Out of 10 crystals that contain oxygen we seek one whose volume per atom is 13.8 Å³ to within 0.2 Å³, computing the volume per atom for one candidate at a time with r2SCAN+D4 in the unnamed plane-wave code. The table gives the known mean atomic mass of all candidates.

| candidate | structure | mean atomic mass (u) |
|---|---|---|
| Cu8SeSO2 | F-43m | 54.28 |
| Sr3CaO4 | Pm-3m | 45.87 |
| KAg2AsO4 | I-42m | 49.22 |
| GaCuO2 | R-3m | 41.32 |
| SiO2 | P4_12_12 | 20.03 |
| SrCa3O4 | Pm-3m | 33.98 |
| CsS2O6 | R-3m | 32.56 |
| SrCa2O3 | Immm | 35.96 |
| HC5SIO | P2_1/c | 26.22 |
| NaH3SO5 | Cc | 13.81 |

Among crystals that contain oxygen, a higher mean atomic mass has mostly gone together with a larger volume per atom in earlier results. The search uses this as a guide.

Candidate 1 is SrCa2O3, giving 15.7 Å³.

The value is too high, so the search turns to a lower mean atomic mass: HC5SIO, at 26.22 u, gives 16.3 Å³.

The rule of thumb fails for HC5SIO, whose result moved away from the target. The mean atomic mass is not all that counts, and further candidates are tried. Because the last result exceeds the target, NaH3SO5 is taken next for its lower mean atomic mass of 13.81 u. Its result is 10.5 Å³.

A linear estimate from the last two results places the target near a mean atomic mass of 20.87 u. The closest remaining candidate is SiO2, with 20.03 u, which yields 13.7 Å³.

The result matches the target of 13.8 Å³ within the tolerance, and this crystal is the one sought. The search ends after four runs.